Among 13 point defects in crystals that contain nitrogen, we search for one whose change in volume per atom equals 11.91 % to within 0.50 %. Each candidate is calculated in turn with PBE in Quantum ESPRESSO 7.5.

As a starting point, the following table gives the distance to the site's neighbours of each candidate, taken from earlier calculations.

\begin{tabular}{lrrr}
\hline
candidate & crystal structure & defect & mean distance to neighbours (Å) \\
\hline
Zr4C3N & R-3m & 16.7\% B & 2.4129 \\
YScAlN3 & P3m1 & O-doped, cell of 24 atoms & 2.2709 \\
ZrHf4CN4 & R3m & 25\% As & 2.7333 \\
InBPN & R3m & 25\% S & 2.1763 \\
TaNbCN & Pmm2 & Pb-doped, cell of 32 atoms & 2.5298 \\
InN & zinc blende & As-doped, cell of 32 atoms & 2.5312 \\
Zr2HfN3 & P-3m1 & 25\% Na & 2.5911 \\
ZrHf5N6 & P-6m2 & 6.67\% W & 2.2299 \\
HfTi3N4 & R-3m & W-doped, cell of 32 atoms & 2.1811 \\
VMoN2 & P-3m1 & Ti-doped, cell of 32 atoms & 2.0906 \\
TiN & rock salt & C-doped, cell of 32 atoms & 2.1066 \\
NbN & NiAs type & 25\% P & 2.5335 \\
BN & wurtzite & O-doped, cell of 36 atoms & 1.6787 \\
\hline
\end{tabular}

The choice of candidates is guided by earlier results for point defects in crystals that contain nitrogen, in which a larger distance to the site's neighbours usually came with a larger change in volume per atom. A first calculation on Zr2HfN3 with 25% Na yields 2.25 %. This is too low, so a crystal with a larger distance to the site's neighbours is chosen next: ZrHf4CN4 with 25% As, with a distance to the site's neighbours of 2.7333 Å. It gives 12.09 %. This crystal is therefore the one being looked for, and the search stops.